**Screening films that contain indium for a chosen work function**

Goal: among 12 films that contain indium, a crystal with a work function of 2.4 eV (within 0.1 eV). Each candidate was run singly with AM05 in SIESTA. The mean nearest-neighbour distance of each candidate was already known from earlier calculations:

| candidate | crystal structure | film | mean nearest-neighbour distance (Å) |
|---|---|---|---|
| Mg3Zn5In2(100) | – | 8 Å, In at the surface | 2.7454 |
| AlInP2(110) | – | 8 Å, Al at the surface | 2.4894 |
| InP(110) | – | 8 Å, In at the surface | 2.6259 |
| GaInP2(110) | – | 8 Å, Ga at the surface | 2.5150 |
| InNi2Au2Sn(001) | – | 12 Å, In at the surface | 2.6557 |
| Sr5Al3Ga5In2(11-20) | – | 11 Å, In at the surface | 2.8386 |
| InCu2Sb(11-20) | P-6m2 | 8.4 Å | 2.5805 |
| InCoCuAu(110) | F-43m | 4.3 Å | 2.5865 |
| InCu2Au2Sn(001) | – | 13 Å, In at the surface | 2.6915 |
| InNi2Sb(100) | Pmn2_1 | 7.6 Å | 2.5379 |
| Li3In2(10-11) | R-3m | 3.9 Å | 2.9151 |
| InCu6Sn(0001) | – | 8 Å, In at the surface | 2.5917 |

For films that contain indium, earlier results showed mean nearest-neighbour distance and work function moving in opposite directions: where the mean nearest-neighbour distance was larger, the work function was mostly smaller. The candidates were chosen accordingly. Started with InNi2Au2Sn(001), which gave 3.9 eV. Result too high. Moved to a larger mean nearest-neighbour distance with Li3In2(10-11) (2.9151 Å): 2.3 eV. Its result lay within the tolerance, so this was the crystal looked for. The search ended after two runs.